The transverse speed of sound of crystals of space group Cc: a screening study

We search 9 crystals of space group Cc for a crystal whose transverse speed of sound is 3.78 km/s to within 0.03 km/s. Each candidate is calculated separately with MACE-MPA-0, using MACE. The mean atomic mass of each candidate is already known and is listed below.

```
candidate  mean atomic mass (u)
ScBSO2                     24.0
SiSnN2O                    38.2
SrGa2O4                    41.6
TiSiN2O                    24.0
ZrSiN2O                    32.7
HfSiN2O                    50.1
AlP3O9                     20.3
ScBS2O                     27.2
ScAlInN3                   38.1
```

Among crystals of space group Cc, a higher mean atomic mass has mostly gone with a lower transverse speed of sound in earlier results. This guides which candidate to try next.

We start with SiSnN2O, which gives 3.27 km/s. Since the result is below the target, the next candidate should have a lower mean atomic mass. We choose ScBS2O (27.2 u), which gives 3.79 km/s. With this result inside the tolerance, the search stops here, after two runs.